Tuning the density of ZnCu2SnO4 (P-3m1) through the biaxial strain in the (0001) plane

To find the biaxial strain in the (0001) plane at which ZnCu2SnO4 (P-3m1) attains a density of 6.01 g/cm³, within 0.01 g/cm³, we performed a series of PBEsol calculations with VASP 6.6.1. Since runs are possible only at -2.4, -1.6, -0.8 and 0 %, the answer is restricted to these values.

An initial calculation at -2.4 % yields 6.16 g/cm³. It is known that stretching a crystal usually lowers its density. As the current result was too high, this pointed to -1.6 % as the next setting, and the run there gave 6.09 g/cm³. A straight line through the last two results reaches the target at about -0.69 %. The nearest available setting is -0.8 %, which gives 6.03 g/cm³. Although the change went the right way, it was too small, and the next calculation was therefore made further on, at 0 %. It yields 5.96 g/cm³. The search ended without a suitable setting. The results for the neighbouring settings -0.8 % and 0 % bracket the target of 6.01 g/cm³, but neither lies within the tolerance. The closer of the two is -0.8 %, at 6.03 g/cm³, and linear interpolation between them places the target at about -0.57 %.